## The share of Sn replaced by Ge at which SiSn (zinc blende) reaches a target Poisson's ratio

At which share of Sn replaced by Ge does the Poisson's ratio of SiSn (zinc blende) come to 0.232, within 0.001? We determine this with PBEsol in VASP 6.6.1. The available settings are 0, 25, 50, 75 and 100 %, and no others.

The first run, at 0 %, gives 0.242.

A first result above the target at the outermost setting leaves only one direction open. The search therefore turns to 50 % and finds 0.232.

This lies within the tolerance of the target, so the search ends.